Goal: a minimum direct gap of 4.19 eV, within 0.10 eV, among 10 crystals of space group P6_3mc that contain oxygen. Candidates are run singly with PBE in VASP. For each candidate, the formation energy is available from earlier calculations. The values are as follows.

| candidate | formation energy (eV/atom) |
|---|---|
| Mg2SiO4 | -2.40 |
| Mg2Ti3O8 | -2.97 |
| Mg2Zr3O8 | -3.13 |
| VAlO4 | -2.68 |
| TiGeO4 | -2.33 |
| Mg2Sn3O8 | -1.95 |
| Zn2SnO3 | -1.22 |
| AlBiO4 | -1.38 |
| Zn2GeO3 | -1.16 |
| LiCoO2 | -1.50 |

Earlier results for crystals of space group P6_3mc that contain oxygen show that those with a higher formation energy mostly have a smaller minimum direct gap. This guides the choice of the next candidate.

1. First run: Zn2SnO3, giving 0.61 eV.
2. The result is below target. Next is Mg2Zr3O8, with a lower formation energy of -3.13 eV/atom, giving 4.12 eV.

Mg2Zr3O8 gives 4.12 eV, which meets 4.19 eV. Total: two runs.